9 crystals of four elements are candidates. Target formation energy: -0.9362 eV/atom, within 0.0900 eV/atom. Each is calculated in turn with r2SCAN in VASP 6.6.1.

Each candidate already has a calculated volume per atom, listed below.

| candidate | structure | volume per atom (Å³) |
|---|---|---|
| Ca3Ag3AsP2 | P-62c | 20.4 |
| Al3NiPtMo | Amm2 | 13.8 |
| KLaSn2O6 | Fm-3m | 13.3 |
| MgCdS2O8 | Amm2 | 11.8 |
| HfSi2CO8 | P3 | 14.9 |
| SiGeSnSe6 | Cc | 28.6 |
| TaAlAgRu | F-43m | 15.7 |
| In6Bi2Sb3P | Cm | 34.5 |
| Sr2CrSnO6 | Fm-3m | 12.3 |

For crystals of four elements, earlier results link a larger volume per atom mostly to a higher formation energy, which guides the next choice.

1. First candidate: SiGeSnSe6, formation energy -0.3618 eV/atom.
2. The result is too high, so Ca3Ag3AsP2 follows, its volume per atom smaller at 20.4 Å³. Result -0.8754 eV/atom.

-0.8754 eV/atom for Ca3Ag3AsP2 meets the target of -0.9362 eV/atom, after two runs.